To find which of 14 crystals that contain oxygen reaches a volume per atom of 11.504 Å³ within 0.200 Å³, the candidates are calculated one by one with SevenNet-l3i5 in SevenNet. Each candidate's mean atomic mass is known in advance, as the following table shows.

| candidate | mean atomic mass (u) |
|---|---|
| CaLi2Mn3O8 (R-3m) | 24.8 |
| MgTaNbO6 (P-42_1m) | 43.8 |
| GdNbO4 (I4_1/a) | 52.4 |
| Mg4Cu3O7 (R-3m) | 28.6 |
| Si2CO6 (C222) | 18.2 |
| LaTiSbO6 (P312) | 44.9 |
| NbSb2PO10 (Pm) | 37.7 |
| CsLaSb2O7 (P4/mmm) | 57.0 |
| GeSb2O6 (R3) | 45.8 |
| La2VCrO6 (P4/mmm) | 47.7 |
| Hf2SiSnO8 (I-4m2) | 52.6 |
| ZrGeO4 (Pmn2_1) | 38.0 |
| La2TeSO2 (C2/m) | 78.2 |
| ZnAl4SnO8 (C2/m) | 30.0 |

As earlier results for crystals that contain oxygen show, those with a higher mean atomic mass tend to have a larger volume per atom, which serves as a guide in choosing candidates. The first candidate is Hf2SiSnO8, with a volume per atom of 12.192 Å³. Too high a result points to a lower mean atomic mass, and La2VCrO6, at 47.7 u, is calculated next, yielding 12.308 Å³. Contrary to expectation, the value for La2VCrO6 moves away from the target. Clearly mean atomic mass is not the only factor, and the search continues. To bring the value down, the next candidate is MgTaNbO6, whose mean atomic mass is lower at 43.8 u. The result is 11.835 Å³. From a straight line through the last two points, a mean atomic mass of about 41.1 u should meet the target. The nearest candidate left is ZrGeO4, at 38.0 u, giving 11.522 Å³. This crystal is therefore the one that was sought.